Finding a target formation energy among crystals that contain iridium

Among 10 crystals that contain iridium, one with a formation energy of -0.41 eV/atom, within 0.02 eV/atom, is sought. Calculations use PBEsol in VASP 6.6.1, for one candidate at a time. Earlier calculations give the mean nearest-neighbour distance of each candidate. The table lists these values.

| candidate | structure | mean nearest-neighbour distance (Å) |
|---|---|---|
| Ga4Co3Ir | Im-3m | 2.5109 |
| Ir4Si3Ge | Pmc2_1 | 2.4283 |
| Ir3Se8 | R-3 | 2.4723 |
| Ni2PtIrSi4 | Pm | 2.3199 |
| NiPd2IrSi8 | P2/m | 2.3905 |
| Ni7IrSi8 | Cm | 2.2835 |
| AgIr | WC type | 2.7184 |
| NiIrSi2 | Pm | 2.3306 |
| AlCuIr | P3m1 | 2.5408 |
| KNa2IrF6 | Fm-3m | 2.2638 |

Among crystals that contain iridium, earlier results link a larger mean nearest-neighbour distance to a higher formation energy in most cases. This guides the search.

The search begins with NiIrSi2, which gives a formation energy of -0.66 eV/atom. Since the result is too low, NiPd2IrSi8 comes next. Its mean nearest-neighbour distance of 2.3905 Å is larger. The calculation gives -0.41 eV/atom. NiPd2IrSi8 gives -0.41 eV/atom, which meets the target of -0.41 eV/atom.